Mg4SiPbO8 (F-43m): finding the biaxial strain in the (111) plane that gives the wanted band gap

At which biaxial strain in the (111) plane does the band gap of Mg4SiPbO8 (F-43m) reach 1.729 eV, within 0.020 eV? I answered this with PBEsol calculations in VASP. The only settings available for runs are 0, +1, +2 and +3 %.

The first run, at +1 %, gives 1.629 eV.

Since the result is too low and I could not yet tell which way to move, I tried +2 %: 1.519 eV.

A straight line through the last two runs reaches the target at about +0.1 %. The nearest setting available is 0 %, which gives 1.719 eV.

That is within the tolerance, so the search ends here.